The exercise asked at which thickness of a film with (001) faces the minimum direct gap of SiGeN2O (P2_1) reached 3.022 eV, within 0.010 eV. Calculations with PBEsol in Quantum ESPRESSO 7.5 were used to answer it. The available settings were 4.8, 9.6, 14.4 and 19.3 Å, and no calculations were made between or beyond them.

A first run was made at 4.8 Å. It gave 2.807 eV. With the first run at the end of the available range and its result too low, every remaining candidate lay on one side. We took 14.4 Å next and obtained 3.019 eV. This was within the tolerance of the target, and the search ended after two runs.